Using SIESTA 5.4.2 and vdW-DF-cx, the maximum atomic spin moment of 16 crystals that contain nickel is calculated one candidate at a time until a value of 0.65 μB within 0.10 μB is found. The calculations were performed on structures relaxed in advance with PBEsol. The density of states near the Fermi level of each candidate is known from earlier calculations and is listed below.

| candidate | structure | DOS within 0.2 eV of the Fermi level (states/eV per atom) |
|---|---|---|
| HfCoNiSi2 | I-4m2 | 0.7 |
| Mn2GaTlNi4 | R-3m | 0.6 |
| Co2NiCu | Imm2 | 1.1 |
| Ni2Pt | P2/m | 1.6 |
| CoNiRu | P3m1 | 1.5 |
| Fe2NiPt | R-3m | 0.9 |
| CoNiPt | Imm2 | 1.0 |
| Mn2FeNi3 | Pmmm | 1.2 |
| NiAg | P3m1 | 1.2 |
| AlCoNiCu | P4mm | 1.0 |
| Fe2Ni3PdPt2 | Pmm2 | 0.8 |
| TiFeCoNi | Pmm2 | 0.9 |
| Fe2NiCu | R-3m | 0.9 |
| Ni3Pt | Cu3Au type | 1.6 |
| Mn2GaCdNi4 | R-3m | 0.7 |
| Co2NiRh | P3m1 | 1.2 |

Earlier results for crystals that contain nickel show that those with a higher density of states near the Fermi level mostly have a smaller maximum atomic spin moment. For crystals that contain nickel, this is used to guide the choice.

A value of 3.45 μB is calculated for the first candidate, Mn2GaTlNi4. As the last value lies above the target, Ni2Pt, with a higher density of states near the Fermi level of 1.6 states/eV per atom, follows. It yields 0.75 μB. The target of 0.65 μB is met, so this is the crystal that was looked for.